# Matching a required substitution energy within a set of selenium-doped crystals

For 9 selenium-doped crystals, the aim is to find one with a substitution energy of -0.77 eV (tolerance 0.10 eV). The substitution energy was obtained one candidate at a time, using SevenNet-l3i5 in SevenNet. From earlier calculations, change in volume per atom is available for every candidate and is given in the table below.

```
candidate,crystal structure,defect,change in volume (%)
WMoB4,R3m,"Se-doped, cell of 24 atoms",4.9
Y3BiO3,C2/m,"Se-doped, cell of 28 atoms",3.4
CuAsS,Pnma,"Se-doped, cell of 24 atoms",1.4
Ba2IrO4,I4/mmm,"Se-doped, cell of 35 atoms",3.8
Ga6PN5,Cm,"Se-doped, cell of 24 atoms",7.4
Ga2TeS2,I4_1md,"Se-doped, cell of 30 atoms",-0.9
InN,wurtzite,"Se-doped, cell of 48 atoms",-0.3
MnS,R-3m,"Se-doped, cell of 28 atoms",1.5
Zn3CdTeS3,P3m1,"Se-doped, cell of 32 atoms",-1.7
```

Among selenium-doped crystals, change in volume per atom and substitution energy mostly rise together according to earlier results. This trend was used to pick the next candidate. Starting with Se-doped Ga2TeS2, a value of -0.34 eV is found. Too high a value is obtained, so the search moves to a smaller change in volume per atom. Se-doped Zn3CdTeS3, at -1.7 %, gives -0.72 eV. The result lies within tolerance, so this is the crystal being searched for.